From 9 crystals of three elements, a crystal is to be identified whose minimum direct gap is 0.9 eV, within 0.2 eV. The minimum direct gap is obtained one candidate at a time from r2SCAN calculations in VASP 6.6.1. For each candidate, the formation energy has already been calculated. The values are as follows.

```
candidate	formation energy (eV/atom)
GaSb4As5 (Cm)	-0.0454
BeTeO4 (I-4)	-1.5340
Li2SO4 (P2_1/c)	-2.1046
SiGeO4 (Cc)	-2.3868
GaCuS2 (P6_3/mmc)	-0.4836
Hf3Si3N8 (C2)	-1.4523
ZrAl2Ru (F-43m)	-0.5803
Mg5Se4S (Immm)	-1.4970
CsGeCl3 (R3m)	-1.5253
```

Among crystals of three elements, the minimum direct gap has in earlier results mostly fallen as the formation energy rises, and the search is guided accordingly.

Starting with Li2SO4, the calculated minimum direct gap is 7.0 eV. Since the value is too high, a candidate with a higher formation energy is chosen, namely GaSb4As5 (-0.0454 eV/atom). The calculation gives 1.0 eV. This crystal therefore satisfies the condition, and the search ends after two runs.